The density of ScTlS2 (P6_3/mmc) should come to 5.96 g/cm³, within 0.01 g/cm³. I searched for the biaxial strain in the (0001) plane that does this, using PBEsol in the unnamed plane-wave code. The calculations can only be done at -1, 0, +1 and +2 %, so those are the values to pick from.

The starting point was +2 %, which gave 5.71 g/cm³. The value is too low. From physics, stretching a crystal usually lowers its density. So the next run uses +1 %. The result is 5.79 g/cm³. Drawing a straight line through the last two points gives about -1.1 %. The closest I could run was -1 %, which gave 5.95 g/cm³. This lies within the tolerance of the target. The search took three runs.

The table below lists every run in order.

<table>
<tr><th>strain (%)</th><th>density (g/cm³)</th></tr>
<tr><td>2</td><td>5.71</td></tr>
<tr><td>1</td><td>5.79</td></tr>
<tr><td>-1</td><td>5.95</td></tr>
</table>